### Selection by ionisation energy among films that contain arsenic

The search concerns which of 10 films that contain arsenic has an ionisation energy of 5.51 eV to within 0.03 eV. Candidates are evaluated one by one using PBEsol in VASP 6.6.1.

Earlier calculations provide the mean nearest-neighbour distance of every candidate, and these values are collected below.

```
candidate        crystal structure                     film  mean nearest-neighbour distance (Å)
Ga3In2As4P(100)              I-4m2                    6.1 Å                               2.4878
Ga3As2P(100)                Pmn2_1                    4.0 Å                               2.3472
In3As2N(100)                  Imm2                    8.0 Å                               2.2889
Al3In2AsP4(100)               Imm2                    6.0 Å                               2.3981
GaAs(110)                        –  10 Å, As at the surface                               2.4427
Al2B3As5(11-20)                R3m                    3.6 Å                               2.0670
GaIn4As5(100)                  I-4                    9.5 Å                               2.6122
AlIn4As5(100)                I-4m2                    4.3 Å                               2.5408
GaInAsN(11-20)                P3m1                    7.5 Å                               2.0725
BaRu2As2(101)               I4/mmm                    3.9 Å                               2.5896
```

In previous results for films that contain arsenic, the mean nearest-neighbour distance and the ionisation energy tend to move in opposite directions, so a larger mean nearest-neighbour distance is taken to indicate a lower ionisation energy when candidates are selected.

The first candidate, Ga3As2P(100), yields an ionisation energy of 5.34 eV.

A smaller mean nearest-neighbour distance is sought next because the value is too low, and In3As2N(100), with a mean nearest-neighbour distance of 2.2889 Å, gives 5.09 eV.

Against the rule of thumb, In3As2N(100) gives a value further from the target. The mean nearest-neighbour distance is therefore not the only relevant factor, and further candidates are examined. A smaller mean nearest-neighbour distance is sought next because the value is too low, and Al2B3As5(11-20), with a mean nearest-neighbour distance of 2.0670 Å, gives 5.51 eV.

The target of 5.51 eV is thus met by this crystal, and no further candidates were examined.